We look for a crystal with a formation energy of -1.92 eV/atom, allowing 0.07 eV/atom, among 15 crystals that contain mercury. One candidate at a time is calculated with PBE+U in VASP. The table below lists the volume per atom of each candidate, taken from earlier calculations.

\begin{tabular}{lr}
\hline
candidate & volume per atom (Å³) \\
\hline
Eu2Zn3Hg6 (R-3c) & 24.30 \\
VAg5HgO6 (P-31c) & 14.33 \\
NaNiHgF6 (P-31c) & 13.95 \\
Na3V4HgO8 (C2/m) & 12.33 \\
LiCrHgF6 (P-31c) & 13.14 \\
Gd3Tb2Hg3 (P6\_3/mcm) & 29.04 \\
Cr3Hg2O8 (P4bm) & 22.93 \\
Na4CrHgO5 (Cmcm) & 14.29 \\
VHg2O4 (spinel) & 14.96 \\
Ni3HgOF6 (Cmc2\_1) & 12.00 \\
CrHg2OF5 (P3\_1) & 15.12 \\
Co2Hg2OF6 (I4\_1/amd) & 13.56 \\
MnHg2TeO6 (P-1) & 16.52 \\
Eu2MgHg2 (P4/mbm) & 31.07 \\
Li2V3HgO8 (P-1) & 11.84 \\
\hline
\end{tabular}

Earlier data on crystals that contain mercury show a tendency that helps here. Those with a larger volume per atom mostly also have a higher formation energy, and the next candidate is chosen accordingly. First calculated is Eu2Zn3Hg6, and the result is -0.26 eV/atom. Because this is too high, we try Li2V3HgO8, which has a smaller volume per atom (11.84 Å³), and obtain -2.02 eV/atom. A linear estimate from the last two results places the target near a volume per atom of 12.55 Å³. The closest remaining candidate is Na3V4HgO8, at 12.33 Å³. It gives -2.10 eV/atom. Contrary to the rule of thumb, Na3V4HgO8 takes the value further from the target. Clearly the volume per atom is not the only factor, and we go on. Since the result lies below the target, we turn to a crystal with a larger volume per atom. This is Co2Hg2OF6, at 13.56 Å³, and it gives -1.90 eV/atom. This is close enough to -1.92 eV/atom, so this crystal is the answer to the search.